### Searching crystals that contain tin for a chosen mean nearest-neighbour distance

One by one, 13 crystals that contain tin are calculated with HSE06 in VASP 6.6.1, with the goal of finding a mean nearest-neighbour distance of 2.7441 Å within 0.0300 Å.

The following table gives the mean atomic mass, already available for all candidates.

| candidate | mean atomic mass (u) |
|---|---|
| Na2CdSnSe3S (Cm) | 68.3 |
| MgAg2SnTe4 (I-4) | 108.6 |
| Si3Sn3N8 (Pm) | 39.5 |
| MgSnSbP (I2_12_12_1) | 73.9 |
| BaSnO3 (cubic perovskite) | 60.8 |
| Cd2SnPbP4 (I-4) | 84.3 |
| Cu2HgSnSe4 (I-4) | 95.3 |
| Cu3Sn (Fm-3m) | 77.3 |
| ZnCuAgSnS4 (I-4) | 60.5 |
| Sn3PbF12 (P4/mmm) | 49.5 |
| CdCu2SnSe4 (I-4) | 84.3 |
| HfCd2Cu4SnS8 (Amm2) | 64.5 |
| Sn2PbSe3 (P-3m1) | 113.6 |

Earlier results give a useful pointer here: among crystals that contain tin, those with a higher mean atomic mass tend, in most cases, to have a larger mean nearest-neighbour distance as well.

For Cu2HgSnSe4, the first candidate, the calculated mean nearest-neighbour distance is 2.4870 Å. Since the value is too low, we move to a crystal with a higher mean atomic mass, namely Sn2PbSe3 at 113.6 u. Its result is 3.0216 Å. A straight line through the last two results puts the target at a mean atomic mass of about 104.1 u. Among the remaining candidates, MgAg2SnTe4 comes nearest, at 108.6 u, and it gives 2.7860 Å. The search can be summarised briefly. Its guiding rule and the values found so far indicate a mean atomic mass between 95.3 u and 108.6 u for the wanted crystal. No candidate left to try has a value in that window, and so the search concludes without a result. Across the three runs, the value nearest the mark was 2.7860 Å, obtained for MgAg2SnTe4.